Which biaxial strain in the (100) plane brings the volume per atom of MgGeN2 (Pna2_1) to 11.927 Å³, give or take 0.020 Å³? The calculations below, done with PET-MAD-S 1.6 in UPET, settle it. Settings other than 0, +1, +2 and +3 % could not be run, so only those values are covered.

I began at 0 % and got 11.760 Å³. So far the result is too low, and stretching a crystal usually gives it more volume. That points to +1 %, and running it gave 11.921 Å³. That is within tolerance of the target, so the search stops here.